# Finding the share of Al replaced by Ga that gives Al2AsP (Pmn2_1) the wanted Debye temperature

For Al2AsP (Pmn2_1), the Debye temperature is to be brought to 370.5 K, within 3.0 K, by varying the share of Al replaced by Ga. Calculations with GFN1-xTB in tblite supply the values. Only the settings 0, 25, 50 and 75 % can be computed.

Starting at 50 %, the calculation returns 351.0 K. The value is below the target, but the direction of change is not yet known. At 0 %, a second run gives 392.7 K. The last two runs, joined by a straight line, meet the target near 27 %. Of the available settings, 25 % is closest. It gives 372.3 K. The search ends here, after three runs. The result is within the tolerance.